This search looks for the biaxial strain in the (010) plane that gives Al8Cu3Ir (C222) a volume per atom of 15.106 Å³, with a tolerance of 0.040 Å³. All runs use r2SCAN in VASP 6.6.1. The available settings are limited to -3, -1.5, 0, +1.5 and +3 %.

A first calculation at 0 % yields 14.753 Å³.

It is known that stretching a crystal usually gives it more volume. The value so far being too low, +3 % was chosen next and gave 15.229 Å³.

The results at 0 % and +3 % bracket the target. At +1.5 %, between them, the value is 15.023 Å³.

No available setting meets the target of 15.106 Å³. The results for the neighbouring settings +1.5 % and +3 % bracket it, but both lie outside the tolerance. +1.5 % comes closest, at 15.023 Å³. A straight line between the two results crosses the target near +2.1 %.